From 12 crystals of three elements, a crystal with a mean nearest-neighbour distance of 2.14 Å, within 0.03 Å, is to be found. Candidates are calculated singly with RPBE in Quantum ESPRESSO.

The mean atomic mass, already known for each candidate, is listed below.

\begin{tabular}{lr}
\hline
candidate & mean atomic mass (u) \\
\hline
La2TeO2 (I4/mmm) & 87.48 \\
Ni2AgSn (Heusler) & 85.99 \\
SiGeSn (Pmma) & 73.14 \\
TaNbP2 (P-6m2) & 83.95 \\
AlBN2 (P-4m2) & 16.45 \\
HfGeN2 (P4/mmm) & 69.78 \\
InAlN2 (R-3m) & 42.45 \\
MgGeN2 (P3m1) & 31.24 \\
Ta2MoN3 (R32) & 83.31 \\
TaNbN (P3m1) & 95.95 \\
Al2SeO2 (I4/mmm) & 32.99 \\
ZrCo2Si2 (I4/mmm) & 53.05 \\
\hline
\end{tabular}

In choosing among the candidates, use is made of the observation that, for crystals of three elements, a higher mean atomic mass mostly goes with a larger mean nearest-neighbour distance. The search starts with La2TeO2, for which 2.65 Å is obtained. Since the value is too high, InAlN2 is calculated next for its lower mean atomic mass of 42.45 u. The result is 2.17 Å. The search among the crystals ends here, since this one fulfils the condition.